At which share of In replaced by Al does the mean nearest-neighbour distance of ScInN2 (Pmm2) reach 2.20 Å, within 0.01 Å? This was determined with PBEsol calculations in VASP 6.6.1. Only the settings 0, 33.3, 66.7 and 100 % were accessible in the calculations.

At 0 %, the initial value is 2.25 Å. At the outermost setting the value already exceeded the target, which leaves settings on one side only. Of these, 33.3 % is run next, with a result of 2.20 Å. The result meets the target of 2.20 Å within the tolerance, which ends the search.